**A search of crystals that contain lithium for a given effective hole mass**

The search covers 9 crystals that contain lithium for an effective hole mass of 1.915 mₑ ± 0.080 mₑ. Each candidate is calculated separately with revPBE in GPAW. Structural relaxation was done separately, with PBEsol, before these runs. The table lists the band gap of every candidate, taken from earlier calculations.

\begin{tabular}{lrr}
\hline
candidate & structure & band gap (eV) \\
\hline
Li2HfPbSe4 & Pmm2 & 0.45 \\
LiTl2BiCl6 & P4/mmm & 1.60 \\
LiAsP3HO10 & C2 & 4.43 \\
NaLiTiMoO6 & R3 & 2.37 \\
Li2SO4 & Cmcm & 6.51 \\
K2LiBiCl6 & P4/mmm & 1.58 \\
LiHgPO4 & Pnma & 1.86 \\
Li2TiMoO6 & R3 & 2.57 \\
Rb2LiBiCl6 & P4/mmm & 1.58 \\
\hline
\end{tabular}

Earlier results for crystals that contain lithium mostly pair a larger band gap with a larger effective hole mass. The next candidate is chosen on that basis.

Candidate one, Li2HfPbSe4, yields 0.540 mₑ. To raise the value, Li2TiMoO6 (band gap 2.57 eV, so larger) is tried: 1.920 mₑ. With this result inside the tolerance, this crystal is the answer. The search ends.